Calculations with rev-vdW-DF2 in CP2K 2026.2 are used to find at which strain along [1-100] under uniaxial stress the uniaxial stress of InGe2SbTe5 (P3m1) equals -0.7 GPa, within 0.1 GPa. Calculations are available only at -1.6, -0.8, +0.8 and +1.6 %.

At +1.6 %, the first calculation gives 0.7 GPa. The value found up to this point is too high. More stretching needs more tensile stress, so the search moves to -0.8 %, where the result is -0.4 GPa. Drawing a straight line through the last two results puts the target near -1.45 %. The run is made at -1.6 %, the nearest available setting, and gives -0.7 GPa. This meets the target of -0.7 GPa within the tolerance, which ends the search.